At what strain along [100] under uniaxial stress does ZrHf2TiO8 (P-42m) have a volume per atom of 10.915 Å³, within 0.008 Å³? Calculations with MACE-MPA-0+D3(BJ) in MACE answer this. Calculations are available only at the following settings: -1.6, -0.8, 0, +0.8 and +1.6 %.

At +1.6 %, the starting point, the result is 10.936 Å³. Given that stretching a crystal usually gives it more volume, and that the present result is too high, the search continues with +0.8 %. The value there is 10.898 Å³. The search ends without a match. The target of 10.915 Å³ falls between the results for +0.8 % and +1.6 %, two neighbouring settings, and neither is within the tolerance. +0.8 % is closer, with 10.898 Å³, and a straight line between the results meets the target at about +1.16 %.